Screening of sheets that contain zirconium for a target work function

Calculations with PBE in Quantum ESPRESSO are made, candidate by candidate, to find which of 14 sheets that contain zirconium reaches a work function of 5.615 eV within 0.050 eV. Values of mean nearest-neighbour distance from earlier calculations are available for all candidates. They are given below.

| candidate | mean nearest-neighbour distance (Å) |
|---|---|
| Zr2Hf2Te3SeS4 | 2.6500 |
| ZrHfTe2S2 | 2.6701 |
| ZrW2MoSe4S4 | 2.4755 |
| Zr2HfMoTe8 | 2.8443 |
| ZrTiSe4 | 2.6057 |
| ZrHfTe2Se2 | 2.7655 |
| ZrSnSe4 | 2.7151 |
| ZrTiTe2Se2 | 2.6831 |
| ZrTi2SnSe8 | 2.6108 |
| Zr2HfPtTe8 | 2.8291 |
| ZrTe2 | 2.9163 |
| ZrMoS4 | 2.4611 |
| ZrSnTe4 | 2.9273 |
| Zr2HfTiTe8 | 2.8523 |

The choice is guided by earlier results for sheets that contain zirconium, in which a larger mean nearest-neighbour distance mostly came with a smaller work function. The first candidate is ZrTiSe4, with a calculated work function of 5.313 eV. A smaller mean nearest-neighbour distance is sought because the last value is too low. The candidate ZrW2MoSe4S4 (2.4755 Å) is taken and gives 5.622 eV. The target of 5.615 eV is met, so this is the crystal that was looked for.